The biaxial strain in the (100) plane required for the mean nearest-neighbour distance of Fe2Co3Pt (Cmmm) to reach 2.3975 Å, within a tolerance of 0.0030 Å, is located by a series of EAM runs in LAMMPS 22 Jul 2025. The accessible settings were limited to -1.6, -0.8, 0, +0.8 and +1.6 %, and no intermediate values were considered.

The first run, at −0.8 %, gives 2.4126 Å.

The value obtained so far was too high. Since stretching a crystal usually moves its atoms apart, the search was moved to −1.6 %, where 2.3975 Å was obtained. The tolerance is therefore satisfied, and the search was completed after two runs.